Si8SnC (R3m): adjusting the pressure to match a given density

We want the pressure that brings the density of Si8SnC (R3m) to 3.26 g/cm³, with a tolerance of 0.01 g/cm³. To find it, we run calculations with PBEsol in VASP 6.6.1 at several settings. The available settings are limited to 0, 3, 6 and 9 GPa.

At 0 GPa, the first calculation gives 3.07 g/cm³. The value so far is too low. Since pressure raises the density, the next setting should be 6 GPa. It gives 3.26 g/cm³. That is within the tolerance of the target, so no further runs are needed.